## Determination of the biaxial strain in the (001) plane at which SnPbO3 (Amm2) attains a target density

The aim was to find the biaxial strain in the (001) plane for which the density of SnPbO3 (Amm2) equals 9.263 g/cm³ to within 0.020 g/cm³. To this end, PBEsol calculations were run with VASP. No runs can be carried out except at -3.6, -2.4, -1.2 and 0 %.

Initially, 0 % was used, and 8.996 g/cm³ was obtained.

A value that is too low has been obtained up to this point. Since stretching a crystal usually lowers its density, the setting -2.4 % is selected next, and the result is 9.259 g/cm³.

The target of 9.263 g/cm³ is thus met within the tolerance, and the search is ended after two runs.